Calculations with Tersoff in LAMMPS were used to find the biaxial strain in the (110) plane at which the strain normal to the plane of SiO2 (I-4) came to −1.5 %, to within 0.2 %. Runs were available for -1.5, -0.75, +0.75 and +1.5 %, and only for these.

The run at +0.75 % came first and yielded −0.7 %.
+1.5 % was run next and gave −1.5 %. It lay on the side indicated by physics, since a crystal that is stretched in a plane usually gets thinner across it and the value so far had been too high.
With this the target of −1.5 % was met within the tolerance, and the search stopped.